Finding the strain along [100] under uniaxial stress that gives YTaSi2O8 (I-4m2) a target mean nearest-neighbour distance

We want to find the strain along [100] under uniaxial stress at which YTaSi2O8 (I-4m2) has a mean nearest-neighbour distance of 1.721 Å, to within 0.001 Å, using PBE in VASP. Runs are only possible at the following settings: -2, -1, 0, +1 and +2 %.

The search begins at 0 %, where the value is 1.732 Å. Our current value is too high. Physics points the way here: stretching a crystal usually moves its atoms apart. Following that, we moved to -2 % and obtained 1.721 Å. With that, the result sits within the tolerance of the target, and the search closes after two runs.